We want the band gap of CdTe (zinc blende) to equal 0.89 eV, within 0.04 eV. The setting we vary is the share of Cd replaced by Zn. Each run is a PBEsol calculation in VASP 6.6.1. Only the following settings can be chosen for a run: 0, 25, 50, 75 and 100 %.

First we try 75 %. We obtain 1.01 eV. The target is lower than this. With only one run, the direction is unknown. So we also calculate at 50 %, which yields 0.82 eV. Look at 50 % and 75 %. No other setting lies between them. The target of 0.89 eV falls between their results. But both results miss the tolerance. So the search ends with 50 % as the closest, at 0.82 eV. Drawing a straight line between the two results gives about 59 %.